For ZrHfO4 (P-4m2), the question was at which biaxial strain in the (001) plane its strain normal to the plane would equal 0.46 %, to within 0.08 %. Runs with PBEsol in ABINIT were made to answer it. Runs were possible at -2, -1, +1 and +2 % and at no intermediate or further settings.

The first value obtained, at +2 %, was -0.74 %.
Because a crystal that is stretched in a plane usually gets thinner across it, and the value obtained so far was too low, the appropriate next setting was +1 %. It gave -0.39 %.
Drawing a straight line through the last two results placed the target near -1.4 %. The closest setting available was -1 %, and it gave 0.45 %.
This met the target within the tolerance, which concluded the search.